**Matching a target ionisation energy among films with (11-20) faces**

We look for an ionisation energy of 5.4 eV, within 0.1 eV, among 11 films with (11-20) faces. Each candidate is calculated in turn with HSE06@PBE in GPAW. These values rest on structures relaxed earlier with PBEsol.

The table below collects the band gap for every candidate, as found in earlier calculations.

```
candidate          crystal structure                    film  band gap (eV)
MgO(11-20)                  P6_3/mmc                   8.7 Å          4.613
Li2In2TeS3(11-20)                  –  8 Å, Te at the surface          2.800
Ca2SbCl(11-20)                  P3m1                  11.4 Å          1.854
GaIn2P3(11-20)                  P3m1                   6.1 Å          1.167
LiTaO3(11-20)                    R3c                   7.7 Å          4.937
Si3Ge(11-20)                     R3m         7.8 Å, H-capped          1.823
Al2CS(11-20)                     R3m                   6.9 Å          1.981
GeSnSeS(11-20)                   R3m                   8.0 Å          1.236
Sn3Te2Se(11-20)                P-3m1                   8.7 Å          0.810
LiBiO3(11-20)                   R-3c                  10.8 Å          1.246
ZnSe(11-20)                 wurtzite                   6.0 Å          3.326
```

Earlier results for films with (11-20) faces show that those with a larger band gap mostly have a higher ionisation energy. This guides the choice of the next candidate. First calculated: Sn3Te2Se(11-20), giving 4.6 eV. That is below the target, so the next candidate has a larger band gap: Si3Ge(11-20), at 1.823 eV. It gives 5.0 eV. From the last two results, a straight line meets the target at a band gap of roughly 2.836 eV. Among those left, Li2In2TeS3(11-20) is nearest with 2.800 eV, and its result is 6.4 eV. The linear estimate from the last two results is a band gap of about 2.102 eV. The closest remaining candidate is Al2CS(11-20) (1.981 eV). It gives 5.4 eV. This crystal is the one that was looked for, so the search stops here.